Finding the pressure at which MgBe2N2 (P-3m1) reaches a target volume per atom

The question here is the pressure at which the volume per atom of MgBe2N2 (P-3m1) comes to 7.419 Å³, within 0.008 Å³. It is answered by calculations with PBEsol in VASP. Calculations can be done at 0, 1.5, 3 and 4.5 GPa and at no other setting.

A first calculation at 0 GPa yields 7.582 Å³.
It is known that pressure lowers the volume per atom. With the current value too high, the search continues at 1.5 GPa, which yields 7.524 Å³.
A straight line through the last two runs reaches the target at about 4.2 GPa. The nearest setting available is 4.5 GPa, which gives 7.414 Å³.
With this value the target of 7.419 Å³ is met, and no further run is needed.